Task for NbCrF6 (I4/mmm): tune the biaxial strain in the (001) plane until the mean nearest-neighbour distance hits 1.9910 Å, within 0.0020 Å. All runs use PBE+U in SIESTA. The only settings we can calculate are 0, +1.5, +3 and +4.5 %.

The run at +4.5 % gives 2.0353 Å. The value so far is too high. Since stretching a crystal usually moves its atoms apart, the next run moves to +3 %, which gives 2.0219 Å. From the last two runs a straight line gives roughly -0.5 %. We take 0 % as the nearest setting. Result: 1.9897 Å. The value is close enough to 1.9910 Å, so the search closes after three runs.